Share of Zn replaced by Cd at which Zn4SeS3 (Amm2) attains the wanted lattice parameter c

The share of Zn replaced by Cd at which the lattice parameter c of Zn4SeS3 (Amm2) reaches 11.60 Å within 0.04 Å is sought. It is determined by Stillinger-Weber calculations with LAMMPS. Results can be obtained at 0, 25, 50, 75 and 100 % and at no intermediate or additional settings.

A first run is made at 100 %, giving 11.78 Å. With the end of the range already tried and found too high, the remaining settings all lay on one side. Of these, 50 % was chosen next. It gave 11.30 Å. The linear estimate based on the last two runs is 81 %. Taking the nearest available setting, 75 %, yields 11.58 Å. With this, 11.60 Å is matched within the tolerance after three runs, and the search is closed.